# Mg2ZnO3 (P-3m1): adjusting strain along [0001] under uniaxial stress to reach a chosen minimum optical phonon frequency

We want to find the strain along [0001] under uniaxial stress at which the minimum optical phonon frequency of Mg2ZnO3 (P-3m1) reaches 168 cm⁻¹, within 1 cm⁻¹. To answer this, we run calculations with rigid-ion Morse in LAMMPS. Our runs are limited to the settings -3, -2, -1 and 0 %.

At -1 %, our first run yields 161 cm⁻¹. The value lies below the target. Since a single run does not tell us the direction, we try -2 % next and obtain 165 cm⁻¹. Drawing a straight line through the last two results, we place the target at about -2.8 %. At -3 %, the nearest setting we can use, the result is 168 cm⁻¹. The result falls within the tolerance, so no further run is needed.

To keep track of the steps, the table below sets out every run in the order in which it happens.

```
strain (%)	min. optical phonon at Γ (cm⁻¹)
-1	161
-2	165
-3	168
```